The pressure at which ReMoS6 (P4/m) reaches a given lattice parameter a

At what pressure does the lattice parameter a of ReMoS6 (P4/m) come to 5.98 Å, within 0.01 Å? This is answered by calculations with SevenNet-l3i5, carried out in SevenNet. Calculations exist at 0, 2, 4, 6 and 8 GPa. Settings in between were not run.

At 0 GPa, the first calculation gives 6.05 Å. At this point the value is too high. The search continues on the side given by the fact that pressure usually shortens the lattice parameters, which leads to 4 GPa and a result of 5.98 Å. That lies close enough to the target of 5.98 Å, so no further runs are needed.